### Locating a target work function within a set of films with (0001) faces

To find a crystal among 11 films with (0001) faces with a work function of 3.726 eV (within 0.100 eV), candidates were calculated one after another at the PBE level using SIESTA 5.4.2.

For each candidate, the table below gives the mean nearest-neighbour distance obtained in earlier calculations.

\begin{tabular}{lrrr}
\hline
candidate & crystal structure & film & mean nearest-neighbour distance (Å) \\
\hline
La3Y(0001) & – & 9 Å, La at the surface & 3.66 \\
Sn3Br(0001) & – & 12 Å, H-capped, Br at the surface & 2.71 \\
Ni3S2(0001) & R32 & 7.0 Å & 2.23 \\
VSi2(0001) & P6\_422 & 10.6 Å & 2.49 \\
Mg3Au(0001) & P6\_3/mmc & 4.3 Å & 2.80 \\
ScZn2Cd(0001) & – & 7 Å, Zn at the surface & 2.90 \\
CuAu2(0001) & P-3m1 & 6.7 Å & 2.69 \\
ScCd3(0001) & – & 7 Å, Cd at the surface & 3.08 \\
Lu(0001) & hcp & 13.7 Å & 3.36 \\
In(0001) & R-3m & 5.7 Å & 3.35 \\
Zr3N2(0001) & R-3c & 5.2 Å & 2.12 \\
\hline
\end{tabular}

For films with (0001) faces, earlier results indicate that the work function is mostly smaller where the mean nearest-neighbour distance is larger. We use this to guide the choice.

A first calculation for VSi2(0001) gives 4.026 eV. As the result is too high, CuAu2(0001) was taken next because of its larger mean nearest-neighbour distance, 2.69 Å, and it gives 5.027 eV. The result for CuAu2(0001) runs counter to the rule of thumb and lies further from the target, so the mean nearest-neighbour distance does not settle the matter by itself. Being too high, this led us to a candidate with a larger mean nearest-neighbour distance, namely In(0001) (3.35 Å), for which the calculation gives 3.737 eV. This matches the target of 3.726 eV within the tolerance, so this crystal is the one in question.